Searching crystals of space group Imm2 for a target maximum zone-centre phonon frequency without LO shift

One at a time, candidates from 12 crystals of space group Imm2 are calculated with PET-OMAD-S in UPET 0.3.1 until one shows a maximum zone-centre phonon frequency without LO shift of 226.83 cm⁻¹, within 20.00 cm⁻¹.

The candidates and their known mean atomic masses are as follows.

```
candidate     mean atomic mass (u)
Ga2InP3                       57.9
Al3SbAsP                      51.4
TaNbBi2                      173.0
Si3Ge3Sn4                     77.7
Ga3In2Sb2As3                  90.7
Hf3Pb3N8                      90.7
Al2AsP                        40.0
Y2Sc4AlN7                     34.5
ScGaInN3                      45.3
Si7Ge3                        41.4
Cd5TeSe4                     100.6
ZnCd2S3                       64.4
```

The choice of candidates rests on earlier results for crystals of space group Imm2: in these, a higher mean atomic mass usually comes with a lower maximum zone-centre phonon frequency without LO shift.

The first candidate is Hf3Pb3N8, whose maximum zone-centre phonon frequency without LO shift comes out as 735.47 cm⁻¹. To bring the value down, a crystal with a higher mean atomic mass is needed. TaNbBi2, with 173.0 u, gives 215.25 cm⁻¹. This crystal meets the target, and the search ends after two runs.